The aim was to identify, among 12 crystals of two elements, a crystal whose effective hole mass is 2.070 mₑ to within 0.070 mₑ, with each candidate calculated in turn by revPBE in FLEUR. All calculations were carried out on structures that had been relaxed beforehand using PBE. The band gap of each candidate is known from earlier calculations and is listed in the following table.

| candidate | structure | band gap (eV) |
|---|---|---|
| TlCl | zinc blende | 3.418 |
| CaF2 | fluorite | 7.419 |
| ZnS | zinc blende | 2.143 |
| TiO2 | fluorite | 1.152 |
| GaN | wurtzite | 1.768 |
| TlBr | zinc blende | 3.106 |
| HfO2 | fluorite | 3.855 |
| ZrO2 | fluorite | 3.343 |
| MgF2 | fluorite | 6.382 |
| CdF2 | fluorite | 3.070 |
| TlI | zinc blende | 2.808 |
| B6Sb | R-3m | 2.000 |

In earlier results for crystals of two elements, crystals with a larger band gap mostly had a larger effective hole mass as well, which guides the selection here.

Calculated first, B6Sb has an effective hole mass of 0.524 mₑ. The value lies below the target, and the next candidate, HfO2, has a larger band gap of 3.855 eV. It yields 0.741 mₑ. Being too low, this led us to a candidate with a larger band gap, namely MgF2 (6.382 eV), for which the calculation gives 2.068 mₑ. The search therefore ends with this crystal, which is the one that was sought.